The aim is to find which of 13 crystals that contain niobium has a band gap of 4.28 eV, to within 0.20 eV. The band gap is calculated for one candidate at a time with HSEsol in VASP 6.6.1. Note on method: the structures were relaxed with r2SCAN ahead of, and independently of, the calculations reported here. Each candidate's mean atomic mass is known beforehand and is given in the table below.

```
candidate,mean atomic mass (u)
NaLiNb2O6 (C2/c),31.17
Ta3NbO10 (Pm),56.84
Ba2SrNb2O8 (R-3m),52.01
Sc2TaNbN4O2 (Amm2),45.18
Ba3Nb2O8 (R-3m),55.83
NbP (I4_1md),61.94
Lu2NbAlO7 (Cm),52.89
LaNbSi2O8 (I-4m2),34.66
LaNbPb2O6 (Pmm2),74.22
TaNbN2 (P-6m2),75.47
NbS (P6_3/mmc),62.48
NbS (I4_1md),62.48
NbS (NiAs type),62.48
```

The choice is guided by earlier results for crystals that contain niobium, in which a higher mean atomic mass usually accompanies a smaller band gap.

1. Starting with TaNbN2 gives a band gap of 0.00 eV.
2. Since the result is below the target, Lu2NbAlO7 is chosen next for its lower mean atomic mass of 52.89 u. Its result is 5.69 eV.
3. Drawing a straight line through the two latest results gives a mean atomic mass of about 58.49 u. Ta3NbO10, with 56.84 u, is the nearest of those remaining and gives 4.21 eV.

That matches the target of 4.28 eV to within tolerance, so this crystal is the one sought, found after three runs.